## Which of the crystals of space group R3 has the wanted Young's modulus

The question is which of 12 crystals of space group R3 has a Young's modulus of 223.42 GPa to within 6.00 GPa. The Young's modulus is obtained candidate by candidate from MACE-MPA-0 calculations in MACE 0.3.16. The following table gives the volume per atom of every candidate, as found in earlier calculations.

| candidate | volume per atom (Å³) |
|---|---|
| ScGa5N6 | 12.0 |
| Li2TaSbO6 | 10.8 |
| AlCo4Ge3 | 12.3 |
| Al2In2S3O3 | 14.6 |
| Y3Al4InO12 | 11.5 |
| Sc2AlGaS6 | 19.7 |
| LaY2ScO6 | 14.6 |
| LuGa3O6 | 10.8 |
| MnCo3Si3Pb | 13.0 |
| AlIn3O6 | 11.9 |
| TiNi2SnO6 | 11.0 |
| Y2ScInO6 | 13.7 |

Since earlier results for crystals of space group R3 show that a larger volume per atom mostly comes with a lower Young's modulus, we choose the next candidate with this in mind.

The first candidate is TiNi2SnO6, whose Young's modulus comes out at 206.54 GPa.

That is too low, so the next candidate should have a smaller volume per atom: Li2TaSbO6, with 10.8 Å³, which gives 222.69 GPa.

We have therefore found the crystal in question and can stop here.